Using GPAW 26.7.0 with PBEsol+SOC, we determined which strain along [110] under uniaxial stress brings the minimum direct gap of ZnSe (zinc blende) to 0.93 eV, allowing a deviation of 0.01 eV. Structural relaxation had been carried out with r2SCAN before the present calculations. Runs are available at 0, +1.5, +3 and +4.5 % and at no other settings.

We began at 0 %, which yields 1.05 eV. Since the first run was made at an extreme setting and the value obtained was too high, the remaining settings all lie on one side. Of these, +1.5 % is the next, and it gives 0.99 eV. A straight line through the last two runs reaches the target at about +3.0 %. The nearest available setting is +3 %, which gives 0.94 eV. This lies within the tolerance, and the search ends here.